For 10 crystals that contain arsenic, the band gap is not yet known. The crystal that reaches 0.48 eV, within 0.06 eV, is located by calculating the candidates successively with PBE+D3 in SIESTA. The table below gives, for each candidate, the formation energy obtained in earlier calculations.

```
candidate    structure  formation energy (eV/atom)
AsI3               R-3                     −0.7595
SiGeAs2O          P2_1                     −0.5227
Ge2As2O         Cmc2_1                     −0.3535
BiAsF10           P4/m                     −1.7220
Mg3AsP            Pmm2                     −0.5781
Mg8As4Br3Cl       R-3m                     −1.0142
AlGa4SbAs4       I-4m2                     −0.3377
Ga4Sb2AsP           Pm                     −0.2512
Ga3SbAsP          Imm2                     −0.2775
GaIn4As2P3         R3m                     −0.2503
```

For crystals that contain arsenic, previous results indicate that the band gap is mostly smaller where the formation energy is higher. The choice of the next candidate is based on this trend.

The first calculation concerns Mg3AsP, and the result is 1.21 eV. A higher formation energy is called for, as the last value was too high. For GaIn4As2P3, with a formation energy of −0.2503 eV/atom, the calculation gives 0.00 eV. On a linear estimate from the two most recent results, the target corresponds to a formation energy near −0.3803 eV/atom. The closest remaining candidate is Ge2As2O, at −0.3535 eV/atom. Its result is 0.45 eV. Its value lies within the tolerance, and this crystal is accordingly the one that was sought. The search required three runs.